At which pressure does the band gap of H3C3S (P2_1/c) reach 2.598 eV, within 0.060 eV? Runs with DD-RSH-CAM in VASP answer this. The structures used here had earlier been relaxed with r2SCAN+D3(BJ). Runs are restricted to 0, 2, 4, 6 and 8 GPa, and the search is confined to these settings.

First, 0 GPa: the run gives 3.388 eV. The opening run, at the extreme setting, gave a value above the target. That leaves settings on a single side, and 4 GPa came next, with a result of 2.616 eV. The target is met at 4 GPa, with 2.616 eV. That took two runs.